Searching crystals that contain aluminium for a given density

This search runs through 11 crystals that contain aluminium one by one. It stops at a density of 2.9 g/cm³, within 0.3 g/cm³. All calculations use PBEsol in CP2K.

The table below gives the known mean atomic mass of each candidate.

```
candidate,mean atomic mass (u)
LuYScAlO6 (R3),43.18
AlBP2 (C2/m),24.93
AlGaPt (half-Heusler),97.26
Li2AlAg (Heusler),37.18
AlGaCu2Te2Se2 (C2),79.62
LiAl2Rh (Heusler),40.95
AlGaSbAs (R3m),73.35
AlSi2S6 (C222),30.61
CsRbAl2Cl6 (F-43m),48.50
HfAl2W3C2 (P3m1),101.00
Al3Co (P4/mmm),34.97
```

Among crystals that contain aluminium, a higher mean atomic mass mostly goes with a higher density. Earlier results show this. The choice of candidate follows it. First up: LiAl2Rh, with a calculated density of 5.0 g/cm³. The value lies above the target. A candidate with a lower mean atomic mass is needed. AlBP2, at 24.93 u, gives 2.8 g/cm³. This crystal meets the target of 2.9 g/cm³. The search stops.